# Search over strain along [0001] under uniaxial stress for a chosen volume per atom of Li2SnN2 (P-3m1)

The target was a volume per atom of 10.45 Å³ for Li2SnN2 (P-3m1), within 0.01 Å³, reached by varying the strain along [0001] under uniaxial stress. The calculations used PBE+D3 in SIESTA. Runs were possible only at 0, +0.5, +1 and +1.5 %.

A first calculation at +1.5 % returned 10.48 Å³. The value so far was too high. Since stretching a crystal usually gives it more volume, the next run used +0.5 %, which gave 10.41 Å³. A straight line through the last two runs reached the target at about +1.07 %. The nearest available setting, +1 %, gave 10.45 Å³. As this lay within the tolerance, the search stopped here, having used three runs.